## Share of N replaced by P needed for a given formation energy in ZnCN2 (I-42d)

Which share of N replaced by P gives ZnCN2 (I-42d) a formation energy of -0.12 eV/atom, to within 0.03 eV/atom? PET-OMAD-S runs in UPET settle this. The accessible settings are limited to 0, 12.5, 50 and 75 %.

A first run at 50 % yields 0.25 eV/atom.

Too high. With one run the direction is unknown, so a second run is made at 0 %. It gives -0.12 eV/atom.

The target -0.12 eV/atom is met within the tolerance, and the search ends.